We are looking among 12 crystals of space group Cmc2_1 for one with a Young's modulus of 271.86 GPa, give or take 6.00 GPa. Candidates are calculated one by one with SevenNet-l3i5 in SevenNet 0.13.0.

From earlier calculations, the candidates have the following values of mean nearest-neighbour distance:

| candidate | mean nearest-neighbour distance (Å) |
|---|---|
| Ga4CO4 | 1.8998 |
| Na2SiO3 | 1.8632 |
| Hf3CoNiSi3 | 2.4513 |
| Si2SnC3 | 1.9476 |
| BaSrCdP2 | 2.8732 |
| BaCa2As2 | 3.0239 |
| LuTaO4 | 2.0061 |
| Ca2Nb2O7 | 2.0065 |
| In4CO4 | 2.1099 |
| B3AsP2 | 1.9807 |
| BaSrCuP2 | 2.6526 |
| InB2N3 | 1.6685 |

The choice is guided by earlier results for crystals of space group Cmc2_1, where a larger mean nearest-neighbour distance usually came with a lower Young's modulus.

Starting with Hf3CoNiSi3, we get a Young's modulus of 182.11 GPa.

The result is below target, so a smaller mean nearest-neighbour distance is called for. Si2SnC3 has 1.9476 Å and comes out at 273.37 GPa.

So this is the one, and the search ends here.